Search for the biaxial strain in the (001) plane at which TiO2 (P2_1/c) reaches a given strain normal to the plane

Goal: a strain normal to the plane of −1.2 % for TiO2 (P2_1/c), within 0.1 %, by varying the biaxial strain in the (001) plane. All runs use PBEsol in VASP. The available settings are -1.6, -0.8, +0.8 and +1.6 %. Runs at other settings are not possible.

Starting at −1.6 %, the result is 1.3 %.

With the value too high, the search moves toward +0.8 % because a crystal that is stretched in a plane usually gets thinner across it. That run gives −0.6 %.

Drawing a straight line through the last two runs puts the target at about +1.56 %. The run at +1.6 %, nearest to it, gives −1.1 %.

This meets the target −1.2 % within the tolerance. The search ends here, after three runs.